# Searching among crystals that contain lanthanum for a target volume per atom

This part of the report searches 10 crystals that contain lanthanum for one with a volume per atom of 20.9 Å³, within 0.3 Å³, and the volume per atom of each candidate is calculated in turn with PBE in VASP 6.6.1. The mean atomic mass of every candidate is already known and is listed in the table below.

| candidate | structure | mean atomic mass (u) |
|---|---|---|
| LaCrIr | P2_1 | 127.7 |
| La3Fe7Si2 | P6_3/mmc | 72.0 |
| LaLuO3 | R-3c | 72.4 |
| LaMn4P4 | I4/m | 53.6 |
| LaYRu4Sb4 | C2/m | 111.9 |
| CaLaBi2O6 | Fm-3m | 69.3 |
| La3In4Co4 | C2/m | 101.1 |
| LaTiAl2O6 | I-42m | 33.7 |
| Sr2LaIrO6 | R-3 | 60.2 |
| LaFeSi | I4_1md | 74.3 |

Earlier results for crystals that contain lanthanum show that those with a higher mean atomic mass mostly also have a larger volume per atom, and this trend was used to guide the choice of candidates.

1. Starting with LaLuO3, the volume per atom comes out as 14.8 Å³.
2. The result is too low, which points to a higher mean atomic mass. The next candidate is therefore LaYRu4Sb4, with a mean atomic mass of 111.9 u, and it gives 21.8 Å³.
3. A straight line through the last two results puts the target at a mean atomic mass of about 106.8 u. Of the remaining candidates, La3In4Co4 comes closest with 101.1 u, and it gives 21.8 Å³.
4. As this is too high, a crystal with a lower mean atomic mass was needed, so LaFeSi (mean atomic mass of 74.3 u) came next and gave 20.8 Å³.

This meets the target of 20.9 Å³ within the tolerance, so the search ends with this crystal after four runs.